Calculations with PBE in the unnamed code were used to determine the thickness of a film with (0001) faces at which TaSi2 (P6_222) attains a density of states near the Fermi level of 0.66 states/eV per atom, within 0.01 states/eV per atom. Only the settings 6.6, 8.8, 11 and 13.2 Å are accessible in the present set of runs.

The first run, at 11 Å, gives 0.73 states/eV per atom.
A second run at 6.6 Å, made because the first value was too high and the direction not yet known, yields 0.86 states/eV per atom.
On the other side, at 13.2 Å, the next calculation gives 0.66 states/eV per atom, the previous step having gone the wrong way.
Since this result is within the tolerance, no further runs were needed. In total, the search took three runs.

Below, each run discussed in this section is listed in the sequence in which it was made.

```
thickness (Å)  DOS within 0.2 eV of the Fermi level (states/eV per atom)
11                                                                  0.73
6.6                                                                 0.86
13.2                                                                0.66
```